**Finding a target band gap among crystals that contain zinc**

The task is to find, among 11 crystals that contain zinc, a crystal with a band gap of 1.00 eV, within 0.06 eV. We calculate the band gap for one candidate after another, with LDA in GPAW. The table below summarizes the mean nearest-neighbour distance of each candidate, taken from earlier calculations.

| candidate | structure | mean nearest-neighbour distance (Å) |
|---|---|---|
| ZnCu2GeTe2Se2 | P1 | 2.406 |
| Mg4ZnHgO6 | P-3m1 | 2.112 |
| Zn3TeS2 | P3m1 | 2.331 |
| ZnCdTeSe | P3m1 | 2.548 |
| Ca2ZnWO6 | I4/m | 2.001 |
| ZnSnN2 | R-3m | 2.196 |
| MgZnCd2Te4 | P3m1 | 2.696 |
| Zn2TeS | P-4m2 | 2.394 |
| MgZn3O4 | P-43m | 1.941 |
| CaZn5 | P6/mmm | 2.608 |
| ZnAlBiS4 | I-4 | 2.327 |

Earlier results for crystals that contain zinc show that those with a larger mean nearest-neighbour distance mostly have a smaller band gap. We use this to guide the choice of candidates.

For MgZn3O4, the first crystal we calculate, the band gap is 1.38 eV. The result is above the target. We therefore choose a candidate with a larger mean nearest-neighbour distance, namely Mg4ZnHgO6 at 2.112 Å, and obtain 1.29 eV. The last two results give a linear estimate. The target should lie at a mean nearest-neighbour distance of about 2.663 Å. Among those left, MgZnCd2Te4 is closest at 2.696 Å. It yields 0.99 eV. This crystal is the one we were looking for, so the search ends here.